Runs with PBE+D3 in SIESTA are used to locate the biaxial strain in the (001) plane at which the minimum direct gap of Ba2InSbSe5 (Cmc2_1) equals 1.369 eV, within 0.020 eV. The crystal structures were relaxed beforehand with LDA. Settings that can be run are limited to -3, -1.5, 0, +1.5 and +3 %.

The first calculation, at 0 %, yields 1.313 eV.

The value is below the target, and the direction is not yet known. Second run at -1.5 % gives 1.402 eV. -1.5 % and 0 % are adjacent settings. The target 1.369 eV lies between their results, but neither is within tolerance. Closest: -1.5 %, with 1.402 eV. Linear interpolation between the two reaches the target at about -0.9 %.